Finding the right formation energy among crystals that contain tantalum

We looked among 10 crystals that contain tantalum for one whose formation energy came to -0.223 eV/atom, within 0.050 eV/atom, calculating one candidate after another with r2SCAN in VASP.

The mean atomic mass was already known for every candidate, as the table below lists.

| candidate | structure | mean atomic mass (u) |
|---|---|---|
| Hf2Ta3 | C2/m | 180 |
| HfTaC2 | P4/mmm | 96 |
| Ta2Nb2N5 | Cm | 69 |
| Ta2NbN3 | P-6 | 83 |
| TaW2Si3 | Cm | 105 |
| K3TaNb2O9 | Cm | 42 |
| Ta3Ru | Cmcm | 161 |
| TiTa2VC2 | Pm | 81 |
| TaNb5C3N3 | P31m | 60 |
| TaSiAs | P4/nmm | 95 |

This rule held for crystals that contain tantalum in earlier results: those with a higher mean atomic mass mostly had a higher formation energy. It shaped the order of the search.

First came TaSiAs, and its formation energy turned out to be -0.543 eV/atom. The value was too low, pointing to a higher mean atomic mass. The next candidate, TaW2Si3 with 105 u, gave -0.231 eV/atom. That was close enough to -0.223 eV/atom, so this crystal was the one the search had been looking for. It took two runs.